This section records a search among 10 crystals of space group P3m1 for one with an effective hole mass of 0.330 mₑ, within 0.080 mₑ. Each candidate was calculated in turn with LDA in CP2K 2026.2. The crystal structures come from an earlier relaxation with PBEsol.

The following table shows, for every candidate, the band gap known from earlier calculations.

```
candidate    band gap (eV)
Zn2Cd2SeS3           0.935
ScAl2Ga3N6           2.602
Sc2GaN3              2.268
Mg2Zn3HgTe6          0.547
Si11Ge               0.353
Zn4SiGeO8            1.827
Y2GaN3               0.972
ScAlIn2N4            1.003
YScGaN3              0.693
MgZnPbS3             0.468
```

I relied on a trend seen in earlier results for crystals of space group P3m1: where the band gap is larger, the effective hole mass is mostly larger as well.

A first run for Si11Ge gives 0.241 mₑ.

Too low, so I looked for a larger band gap and took MgZnPbS3 (0.468 eV). The result is 0.368 mₑ.

So this is the crystal that the search was meant to find, reached after two runs.